# Picking a crystal by its Fermi velocity among crystals that contain platinum

Take 10 crystals that contain platinum. We're looking for a Fermi velocity of 3.40 ×10⁵ m/s, to within 0.10 ×10⁵ m/s. We compute one candidate at a time, with WC in GPAW 26.7.0. The geometries here were relaxed with PBEsol first. These calculations used them as they were. For each candidate we already know the mean atomic mass. Here it is:

```
candidate,structure,mean atomic mass (u)
FeCo2Pt,P4/mmm,92.20
Fe2NiPt,Pmm2,91.37
PtBi2,I4/mmm,204.35
AlCo2Pt,Pmmm,84.98
CuAgPt2,Heusler,140.39
Ni3Pt,Cu3Au type,92.79
CdAuPdPt,P2/m,152.72
MnFeNiPt,Pmmm,91.14
PtRu3,Pmm2,124.57
PdPtTe2,Pmmm,139.18
```

In crystals that contain platinum, earlier results link the two. A higher mean atomic mass mostly means a higher Fermi velocity. We let that steer the choice.

1. The first run is AlCo2Pt, and it gives 2.36 ×10⁵ m/s.
2. The value is too low, so we move to a higher mean atomic mass. We take PtRu3 (124.57 u) and get 3.87 ×10⁵ m/s.
3. Above target. Next is Ni3Pt, whose mean atomic mass is lower, at 92.79 u. We get 2.58 ×10⁵ m/s.

That was three runs in total. Put the results next to the search rule and we get a window for the mean atomic mass, from 92.79 u to 124.57 u. None of the untried crystals fits in that window. The nearest value we saw was for PtRu3: 3.87 ×10⁵ m/s.